## Target change in volume per atom of Lu2Bi2AsCl (P3m1) and the corresponding pressure

For Lu2Bi2AsCl (P3m1), the pressure that brings the change in volume per atom to −6.5 % within 0.3 % was sought through calculations with PBE+D3(BJ) in VASP 6.6.1. Only the values 1, 2, 3 and 4 GPa can be sampled in the calculations.

A first run was made at 2 GPa and gave −4.7 %. The result exceeds the target. Since one run cannot indicate the direction, a further run was made at 1 GPa, which yielded −2.6 %.

A linear estimate from the last two runs places the target near 2.9 GPa. The run was made at 3 GPa, the closest setting available, and gave −6.6 %. The target of −6.5 % was thus met within the tolerance, and no further runs were made.

In the following table, each run is listed in the order of its execution.

| pressure (GPa) | change in volume (%) |
|---|---|
| 2 | −4.7 |
| 1 | −2.6 |
| 3 | −6.6 |